Which biaxial strain in the (100) plane gives KTiSeO (Pmm2) an in-plane stress of -0.7 GPa, within 0.1 GPa, is determined here by calculations with PBEsol in VASP 6.6.1. Runs could be performed at -1.5, -0.75, +0.75 and +1.5 % and at no other settings.

Starting at +1.5 %, the value obtained is 1.4 GPa.

The value so far was too high. Since more stretching needs more tensile stress, the next run moved to +0.75 %, which gave 0.7 GPa.

The last two runs, joined by a straight line, point to about -0.75 %. The closest available setting, -0.75 %, gives -0.7 GPa.

The result falls within the tolerance, which concluded the search.

The runs described above are collected in the table below, in the order in which they were carried out.

| strain (%) | in-plane stress (GPa) |
|---|---|
| 1.5 | 1.4 |
| 0.75 | 0.7 |
| -0.75 | -0.7 |